In this example we search 12 crystals of two elements for a minimum optical phonon frequency of 81.3 cm⁻¹, allowing 4.0 cm⁻¹, and we calculate the minimum optical phonon frequency of one candidate at a time with PBEsol in the unnamed plane-wave code.

Before starting, we list the volume per atom of each candidate, which is known from earlier calculations.

| candidate | structure | volume per atom (Å³) |
|---|---|---|
| LiIn3 | Cu3Au type | 22.488 |
| V8Au | I4/mmm | 13.358 |
| Ta5Mo | Cmmm | 17.221 |
| OsMo3 | Pm-3n | 15.086 |
| Al2Ni | P-3m1 | 13.502 |
| Cu3Pd | I4/mmm | 12.204 |
| CoNi3 | Cu3Au type | 10.385 |
| Ta2F | Fmmm | 15.686 |
| TiSe2 | rutile | 21.860 |
| NiSe | NiAs type | 14.710 |
| ZrCo2 | cubic Laves | 13.116 |
| PdO | P4_2/mmc | 12.290 |

Since earlier results for crystals of two elements mostly pair a larger volume per atom with a lower minimum optical phonon frequency, we can use the volume per atom to steer the search among these candidates.

The first candidate is V8Au, and the calculation gives a minimum optical phonon frequency of 117.4 cm⁻¹.

As the last result is too high, we pick Ta2F, whose volume per atom of 15.686 Å³ is larger, and find 80.4 cm⁻¹.

This crystal thus meets the target of 81.3 cm⁻¹ within the tolerance, and the search is complete after two runs.